At which pressure does the minimum direct gap of YH2F (P4/mmm) reach 2.178 eV, within 0.020 eV? Calculations with PBEsol in GPAW 26.7.0 answer this. The choice of setting is restricted to 0, 1.5, 3 and 6 GPa.

The search begins at 0 GPa, giving 2.358 eV. The first run used an extreme setting and gave a value that is too high, which leaves settings on one side only. The next is 1.5 GPa, giving 2.270 eV. A straight line through the last two runs reaches the target at about 3.1 GPa. The nearest available setting, 3 GPa, gives 2.183 eV. At 3 GPa, 2.183 eV meets the target of 2.178 eV, after three runs.